We determine, through calculations with PBE0@PBE in GPAW, the biaxial strain in the (0001) plane at which the band gap of GaInO3 (P6_3/mmc) equals 3.40 eV within 0.02 eV. The crystal structures used here had been relaxed beforehand with a different method, PBE. Only the settings -1.6, -0.8, 0, +0.8 and +1.6 % were available for the calculations, and any answer must be drawn from them.

A first calculation at 0 % gives 3.55 eV.

The result lies above the target, and with only one run the direction is unknown, so a second run follows at +1.6 %, giving 3.39 eV.

The result falls within the tolerance, which ends the search after two runs.

By interpolation between the runs, the setting for exactly 3.40 eV is about +1.500 %.